Target: a Young's modulus of 39.86 GPa, within 7.00 GPa, among 11 crystals that contain cobalt. Candidates are calculated one at a time with PET-OMat-S in UPET 0.3.1. The volume per atom of each candidate is known from earlier calculations:

```json
[
  {"candidate": "Cd3CoSe4", "structure": "Amm2", "volume per atom (Å³)": 27.598},
  {"candidate": "Co3Ni4Ge4", "structure": "P3m1", "volume per atom (Å³)": 12.371},
  {"candidate": "Al4CoNi2Ag", "structure": "P4/mmm", "volume per atom (Å³)": 13.011},
  {"candidate": "Al4CoRh", "structure": "R-3m", "volume per atom (Å³)": 15.998},
  {"candidate": "CoNi4Pd5", "structure": "P-6m2", "volume per atom (Å³)": 13.320},
  {"candidate": "Li6CoSb2", "structure": "P-62m", "volume per atom (Å³)": 17.946},
  {"candidate": "Mn3CoSi4", "structure": "R3", "volume per atom (Å³)": 11.372},
  {"candidate": "ZrCoNiSi2", "structure": "I-4m2", "volume per atom (Å³)": 13.648},
  {"candidate": "MgCo3O4", "structure": "Amm2", "volume per atom (Å³)": 12.883},
  {"candidate": "CoNi2Si3Ge3", "structure": "I-4m2", "volume per atom (Å³)": 14.230},
  {"candidate": "FeCoPtMo", "structure": "P4/mmm", "volume per atom (Å³)": 13.458}
]
```

Earlier results for crystals that contain cobalt show that those with a larger volume per atom mostly have a lower Young's modulus. This guides the choice of candidates.

First candidate: CoNi2Si3Ge3. Its Young's modulus is 97.87 GPa.

Above target. Li6CoSb2, whose volume per atom is larger at 17.946 Å³, gives 37.31 GPa.

This crystal is the one sought. Search complete.